At which pressure does the Fermi velocity of LiPtRhBi (F-43m) reach 2.80 ×10⁵ m/s, within 0.02 ×10⁵ m/s? PBE calculations in GPAW answer this. Calculations are limited to the settings 0, 3, 6 and 9 GPa.

The run at 0 GPa comes first and returns 2.76 ×10⁵ m/s.

Since the first run, at an extreme setting, came out too low, the search can only move in one direction. 6 GPa is next and yields 2.96 ×10⁵ m/s.

The next run, at 3 GPa, lies inside the bracket formed by 0 GPa and 6 GPa, which contains the target. It gives 2.86 ×10⁵ m/s.

Between the neighbouring settings 0 GPa and 3 GPa the result passes 2.80 ×10⁵ m/s, yet both miss the tolerance. The nearer is 0 GPa at 2.76 ×10⁵ m/s, and interpolating between them gives roughly 1.2 GPa.

Table of the runs described above, in the order made:

| pressure (GPa) | mean Fermi velocity (×10⁵ m/s) |
|---|---|
| 0 | 2.76 |
| 6 | 2.96 |
| 3 | 2.86 |